Among 8 crystals of space group P4/mmm, a crystal with a Debye temperature of 501.6 K, within 10.0 K, is sought. Candidates are calculated one after another with PET-OMAD-S, using UPET. The mean atomic mass is already known for each candidate and is listed in the following table.

| candidate | mean atomic mass (u) |
|---|---|
| InAg6Au | 120 |
| TaCu | 122 |
| Ta2Al5Cu | 70 |
| Be2PtRu | 79 |
| Cd3SnTe4 | 121 |
| CaMgS2 | 32 |
| RhRu | 102 |
| AgMo3 | 99 |

Earlier results show a trend for crystals of space group P4/mmm: those with a higher mean atomic mass mostly have a lower Debye temperature. Candidates are chosen with this in mind. The first crystal taken up is Be2PtRu, and its Debye temperature is found to be 429.4 K. As the value is too low, a candidate with a lower mean atomic mass is selected, namely Ta2Al5Cu, with 70 u. Its result is 428.9 K. Against the expected tendency, Ta2Al5Cu takes the result further from the target. The mean atomic mass evidently does not determine the outcome alone, and the search goes on. To bring the result up, a candidate with a lower mean atomic mass is needed. The next calculation is for CaMgS2, with a mean atomic mass of 32 u, and gives 494.7 K. This satisfies the tolerance, so the crystal is the one sought. The search required three runs in total.